Runs with LAK in VASP determine at which pressure the volume per atom of MgH2 (rutile) comes to 8.95 Å³, within 0.06 Å³. Runs are possible only at the following settings: 0, 2.5, 5 and 7.5 GPa.

First run at 0 GPa: 10.05 Å³. The current value is too high. It is known that pressure lowers the volume per atom. The next setting is therefore 5 GPa, giving 9.25 Å³. A straight line through the last two runs reaches the target at about 6.9 GPa. The nearest available setting, 7.5 GPa, gives 8.95 Å³. This meets the target within the tolerance. The search ends after three runs.